Adjusting biaxial strain in the (001) plane to reach a chosen volume per atom in Si3GeO8 (C2)

Here the biaxial strain in the (001) plane is varied until the calculated volume per atom of Si3GeO8 (C2) lies within 0.05 Å³ of 15.30 Å³. All runs use PBEsol in VASP. Runs are possible only at the following settings: -1.6, -0.8, 0, +0.8 and +1.6 %.

The search begins at 0 %, where the calculation gives 14.78 Å³. The latest result is too low. The next setting is taken from the side indicated by the fact that stretching a crystal usually gives it more volume, so the search proceeds to +0.8 %, where the value is 15.03 Å³. The linear estimate from the last two runs is about +1.66 %. Taking the nearest available setting, +1.6 %, the calculation gives 15.29 Å³. With this, the target of 15.30 Å³ is met within the tolerance, and no further runs are needed.